## Finding the strain along [111] under uniaxial stress that gives Si3N4 (I-43d) the transverse strain I want

To find the strain along [111] under uniaxial stress at which Si3N4 (I-43d) has a transverse strain of 0.12 % (within 0.03 %), I ran a series of PBEsol calculations with VASP. The calculations can only be done at -1.5, -0.75, +0.75 and +1.5 %, not at values in between.

Starting at +0.75 %, the calculation yields -0.13 %. Because a crystal that is stretched in one direction usually shrinks across it, a result that is too low points toward -0.75 %. Running that setting gives 0.14 %.

This is close enough to the target of 0.12 %, and the search ends after two runs. Interpolated from the runs, exactly 0.12 % corresponds to around -0.639 %.